This section describes a search among 8 crystals of three elements for a minimum direct gap of 10.16 eV (tolerance 0.30 eV). Candidates were calculated sequentially with PBE0@PBE in GPAW. All calculations used structures that had been relaxed beforehand with PBEsol. Known values of mean atomic mass for the candidates are collected in the table below.

```json
[
  {"candidate": "Y3GaO6 (Cmc2_1)", "mean atomic mass (u)": 43.2},
  {"candidate": "SrCaF4 (P4/mmm)", "mean atomic mass (u)": 33.9},
  {"candidate": "Na2CdSe2 (Ibam)", "mean atomic mass (u)": 63.3},
  {"candidate": "MgZnSe2 (R-3m)", "mean atomic mass (u)": 61.9},
  {"candidate": "MgGeO3 (R32)", "mean atomic mass (u)": 29.0},
  {"candidate": "RbMgF3 (P6_3/mmc)", "mean atomic mass (u)": 33.4},
  {"candidate": "Na4AgCl5 (Immm)", "mean atomic mass (u)": 37.7},
  {"candidate": "Ge3Sn3N8 (R3)", "mean atomic mass (u)": 49.0}
]
```

Previous results for crystals of three elements show a general tendency for the minimum direct gap to be smaller when the mean atomic mass is higher, and candidates were chosen with this in mind.

Starting with Na2CdSe2, the calculated minimum direct gap is 2.80 eV. Since the result is too low, a candidate with a lower mean atomic mass was selected, namely RbMgF3 (33.4 u), which gives 10.06 eV. The search thus ends with this crystal, whose value agrees with the target of 10.16 eV within the tolerance.